# Looking through sheets that contain tantalum for the density of states near the Fermi level we are after

Among 11 sheets that contain tantalum, which one has a density of states near the Fermi level close to 0.758 states/eV per atom? We accept anything within 0.020 states/eV per atom. Each run is a rev-vdW-DF2 calculation in VASP. Here is the mean nearest-neighbour distance of each candidate. We know these from earlier calculations.

```
candidate,form,mean nearest-neighbour distance (Å)
Ta2Te,single layer,2.88
HfTaTe4,2 layers,2.83
HfTaSe2S2,single layer,2.53
TiTaSnS6,single layer,2.42
TaPtTe5,2 layers,2.74
TaSeS,2 layers,2.52
TaSnSe2S2,2 layers,2.53
TaNbPdS6,2 layers,2.41
TaWS4,single layer,2.43
ZrHfTaS6,single layer,2.50
TaMoSe4,2 layers,2.56
```

Earlier results give us a hint for sheets that contain tantalum. Those with a larger mean nearest-neighbour distance mostly have a higher density of states near the Fermi level as well. We let this guide the choice.

Take TaWS4 first. It gives 0.462 states/eV per atom. We fell short. So we pick TaPtTe5, which has a larger mean nearest-neighbour distance of 2.74 Å. The result is 0.274 states/eV per atom. The result for TaPtTe5 moved away from the target. That goes against the rule of thumb. So the mean nearest-neighbour distance is not all that matters. We fell short. So we pick Ta2Te, which has a larger mean nearest-neighbour distance of 2.88 Å. The result is 0.761 states/eV per atom. This is close enough to 0.758 states/eV per atom. So this crystal is the one we wanted.